The goal is a crystal with a minimum direct gap of 2.15 eV, within 0.09 eV, from a pool of 10 crystals that contain sulfur. Calculations with PBE+U, run in SIESTA 5.4.2, check the candidates one by one. The following table lists the volume per atom of the candidates, known from earlier calculations.

| candidate | volume per atom (Å³) |
|---|---|
| Mg2CrSO8 (Amm2) | 12.2 |
| TiGe2S2O4 (P1) | 18.2 |
| Li2H2SO (Pm) | 11.4 |
| Ge2SnS2O4 (P1) | 18.3 |
| ZrHf2TiS8 (I-4) | 20.6 |
| WSO6 (P4mm) | 12.9 |
| Na2H2SO (Pm) | 15.0 |
| Ta3VS10 (Amm2) | 28.2 |
| ZrGe2S2O4 (P1) | 18.1 |
| NbVS5 (Pmn2_1) | 29.1 |

The search is guided by earlier results for crystals that contain sulfur, in which a larger volume per atom usually came with a smaller minimum direct gap. Calculated first, Mg2CrSO8 yields a minimum direct gap of 2.75 eV. That is too high, so the next candidate should have a larger volume per atom: Na2H2SO, at 15.0 Å³. It gives 2.99 eV. Against the rule of thumb, Na2H2SO takes us further from the target. The volume per atom is evidently not the only thing that counts, and the search continues. Since the result is too high, the search turns to ZrHf2TiS8, whose volume per atom is larger at 20.6 Å³. Its result is 0.94 eV. If the last two results are joined by a straight line, the target falls at a volume per atom of roughly 17.3 Å³. Of the remaining crystals, ZrGe2S2O4 (18.1 Å³) is nearest, and it yields 2.10 eV. This is the crystal the search was looking for, found after four runs.